Task: among 11 crystals that contain zinc, find one with a density of states near the Fermi level of 0.40 states/eV per atom to within 0.01 states/eV per atom. Candidates are calculated one after another with rev-vdW-DF2 in VASP. The structures used here were relaxed with PBEsol first.

We already have the mean atomic mass for all candidates, listed here:

```
candidate              mean atomic mass (u)
ZnCoPt2O4 (P2/m)                         72
Zn3GeO4 (P4/mmm)                         42
Zn3SnO4 (P4/mmm)                         47
Zn2Ge (cubic Laves)                      68
ZrZn4As2P2 (P4/mmm)                      63
Zn3Ga2Ag3 (P-6m2)                        82
ZnCu (R-3m)                              64
ZrZn4Sb2As2 (P4/mmm)                     83
Mg2ZnPb2 (P2/c)                         106
ZrZn4Bi2As2 (P4/mmm)                    102
ZnNiSb (half-Heusler)                    82
```

Among crystals that contain zinc, a higher mean atomic mass mostly goes with a higher density of states near the Fermi level in earlier results. We use that to guide the choice.

We started with ZrZn4As2P2. Its density of states near the Fermi level comes out at 0.18 states/eV per atom. That falls short. Trying a higher mean atomic mass with ZrZn4Sb2As2 (83 u) gives 0.29 states/eV per atom. From a straight line through the last two results, we'd want a mean atomic mass near 103 u. ZrZn4Bi2As2 comes nearest (102 u) and gives 0.41 states/eV per atom. This one fits 0.40 states/eV per atom within the tolerance, so the search ends here after three runs.